For SnP (rock salt), the task is to tune the strain along [001] under uniaxial stress until the maximum zone-centre phonon frequency without LO shift is 155 cm⁻¹, within 1 cm⁻¹. Each setting is calculated with PBE+D3(BJ) in CP2K. The calculations can be done at 0, +1.5, +3 and +4.5 % and at no other settings.

The search begins at 0 %, with a result of 136 cm⁻¹. The first run already used the setting at the end of the range, and its value came out too low. Only settings on one side remain, so the next run used +1.5 %, which gave 147 cm⁻¹. Drawing a straight line through the last two results puts the target at roughly +2.6 %. The next run was therefore at +3 %, the nearest available setting, and gives 156 cm⁻¹. This lies close enough to the target value of 155 cm⁻¹, so no further runs are needed.